Here, PBEsol calculations in VASP locate the strain along [0001] under uniaxial stress that gives TiCo6SiGe5 (P6mm) a volume per atom of 12.234 Å³ to within 0.008 Å³. Only the settings -1.5, -0.75, 0, +0.75 and +1.5 % are available for this search.

A first run at 0 % returns 12.306 Å³.

So far the result is too high, and stretching a crystal usually gives it more volume. The next run therefore uses -1.5 % and yields 12.234 Å³. The value falls within the tolerance of the target, which ends the search.